### Tuning the volume per atom of WMoC (Pnc2) through the strain along [100] under uniaxial stress

The volume per atom of WMoC (Pnc2) is to be brought to 12.582 Å³, within 0.008 Å³, by choosing the strain along [100] under uniaxial stress. Calculations use r2SCAN in GPAW. Only the settings 0, +1, +2 and +3 % are available for calculation.

A first calculation at +2 % gives 12.521 Å³.

The search has so far given a value that is too low. We used the fact that stretching a crystal usually gives it more volume to choose the next setting. That setting is +3 %. The result is 12.578 Å³. The deviation from 12.582 Å³ is within the tolerance. In total, the search took two runs.